The minimum direct gap of GaInS2 (P6_3mc) depends on the biaxial strain in the (0001) plane. Target: 1.85 eV, tolerance 0.05 eV. Each run is an r2SCAN+D3(BJ) calculation in GPAW. We can run at -1.5, 0, +1.5 and +3 % and at no other setting.

At 0 %, the first calculation gives 1.49 eV. Too low. The direction is not yet known. A probe at -1.5 % gives 1.84 eV. That meets the target of 1.85 eV within the tolerance. No further runs are needed.